Tuning the mean nearest-neighbour distance of Ta2WCN2 (Pm) through the biaxial strain in the (010) plane

The aim of this part of the work was to locate the biaxial strain in the (010) plane for which the mean nearest-neighbour distance of Ta2WCN2 (Pm) equals 2.0909 Å within a tolerance of 0.0030 Å. The calculations were carried out with PET-MAD-S 1.6 in UPET. Since runs are possible only at -2.4, -1.2, 0, +1.2 and +2.4 %, the answer is restricted to these values.

The search started from 0 %, which gives a value of 2.0763 Å. It is known that stretching a crystal usually moves its atoms apart. As the current result was too low, this pointed to +2.4 % as the next setting, and the run there gave 2.1055 Å. Drawing a straight line through the last two points suggests that the target is reached at roughly +1.2 %. At the nearest available setting, +1.2 %, the calculation yields 2.0902 Å. This is close enough to the target of 2.0909 Å to fall within the tolerance, which ended the search.

For completeness, every run discussed in this section is collected in the following table, arranged in the order in which it was carried out.

```
strain (%)  mean nearest-neighbour distance (Å)
0                                        2.0763
2.4                                      2.1055
1.2                                      2.0902
```